For Fe4Co3Pt (Cmmm), we seek the strain along [010] under uniaxial stress at which the density comes to 10.658 g/cm³ within 0.006 g/cm³, using PBEsol calculations in the unnamed plane-wave code. Calculations are available only at -2, -1, 0, +1 and +2 %, so the answer must be chosen from these settings.

At +2 %, the starting point, the result is 10.536 g/cm³. Because stretching a crystal usually lowers its density, a value that is too low calls for a move to +1 %. That setting gives 10.566 g/cm³. The last two points, joined by a straight line, meet the target at roughly -2.1 %. The closest available setting is -2 %, with a result of 10.655 g/cm³. The target of 10.658 g/cm³ is thereby reached within the tolerance, after three runs in total.

For reference, the runs described above are listed below in the order of execution.

| strain (%) | density (g/cm³) |
|---|---|
| 2 | 10.536 |
| 1 | 10.566 |
| -2 | 10.655 |